**Search among crystals that contain arsenic for a given elastic constant C13**

Sought: which of 12 crystals that contain arsenic has an elastic constant C13 of 38 GPa, within 1 GPa. The elastic constant C13 is calculated with SevenNet-0 in SevenNet, one candidate at a time.

Earlier calculations give the following values of mean nearest-neighbour distance for the candidates.

| candidate | structure | mean nearest-neighbour distance (Å) |
|---|---|---|
| SrMnNiAs2 | I-4m2 | 2.5673 |
| CaYAsS | P4/mmm | 2.8697 |
| ZnGeAs2 | I-42d | 2.4811 |
| LuMn2AlAs | I4mm | 2.5216 |
| Mg8As4BrCl3 | R-3m | 2.7372 |
| In4As3P | P3m1 | 2.6319 |
| Al6AsP5 | P3m1 | 2.3873 |
| In2AsP | P-4m2 | 2.6043 |
| In3SbAsP | P3m1 | 2.6536 |
| ZrHfAsC | P4/mmm | 2.5372 |
| In3AsO6 | R3 | 2.1004 |
| LaY4As5 | R-3m | 2.9406 |

Previous results for crystals that contain arsenic indicate that a larger mean nearest-neighbour distance mostly comes with a lower elastic constant C13. Candidates were chosen with this in mind.

First candidate: Al6AsP5. Result: 55 GPa. Above target, so the next candidate has a larger mean nearest-neighbour distance: In4As3P at 2.6319 Å, giving 29 GPa. The last two results, joined by a straight line, point to a mean nearest-neighbour distance of about 2.5472 Å. Nearest among those left is ZrHfAsC (2.5372 Å), which gives 43 GPa. From a straight line through the two latest results, a mean nearest-neighbour distance of about 2.5710 Å is expected to meet the target. SrMnNiAs2, with 2.5673 Å, is nearest among the remaining ones. Result: 43 GPa. Too high. Next comes In2AsP, whose mean nearest-neighbour distance is larger (2.6043 Å). Result: 38 GPa. The target is met by In2AsP, at 38 GPa. The search ends after five runs.